## Searching over biaxial strain in the (001) plane for a target mean nearest-neighbour distance in GaP (zinc blende)

For GaP (zinc blende), we look for the biaxial strain in the (001) plane that gives a mean nearest-neighbour distance of 2.372 Å (within 0.002 Å). Calculations with SCAN in GPAW will tell us. Our choice is limited to 0, +1.2, +2.4 and +3.6 %. Any other setting is outside what we can compute.

The first run is at +2.4 %. It gives 2.391 Å.

Physics tells us that stretching a crystal usually moves its atoms apart. The value is too high, so we step to 0 %. The result is 2.371 Å.

That meets the tolerance. No further runs are needed.

An interpolation between runs puts exactly 2.372 Å at roughly +0.12 %.